## Screening crystals that contain phosphorus for a given shear modulus

The aim is to find which of 10 crystals that contain phosphorus has a shear modulus of 27 GPa, within 2 GPa. The shear modulus is calculated for one candidate at a time with MACE-MPA-0+D3(BJ) in MACE 0.3.16.

Values of the mean nearest-neighbour distance from earlier calculations are available for the candidates and are summarised below.

| candidate | structure | mean nearest-neighbour distance (Å) |
|---|---|---|
| In6SbAs2P3 | P3m1 | 2.5921 |
| Ga2In8As8PN | C2 | 2.4841 |
| Ga4SbAs2P | P3m1 | 2.4460 |
| Al3AsP2 | Cc | 2.3696 |
| B4PN3 | P-43m | 1.6732 |
| CdAgPO4 | Cmcm | 1.7682 |
| Al3As2P | Imm2 | 2.3893 |
| BaSrP4O12 | P2/m | 1.8053 |
| Al2In2As3P | Pmm2 | 2.4640 |
| MgSiP2O8 | Amm2 | 1.5946 |

The choice was guided by earlier results for crystals that contain phosphorus, in which a larger mean nearest-neighbour distance mostly comes with a lower shear modulus. The search begins with BaSrP4O12, which gives 77 GPa. The result is too high, so a crystal with a larger mean nearest-neighbour distance is chosen next: Ga2In8As8PN, with 2.4841 Å. It gives 22 GPa. A straight line through the last two results puts the target at a mean nearest-neighbour distance of about 2.4224 Å. Of the crystals left, Ga4SbAs2P comes nearest, at 2.4460 Å, and gives 33 GPa. Too high a value calls for a larger mean nearest-neighbour distance. The next candidate, Al2In2As3P with 2.4640 Å, gives 28 GPa. With this result the search is complete: this crystal is the one required.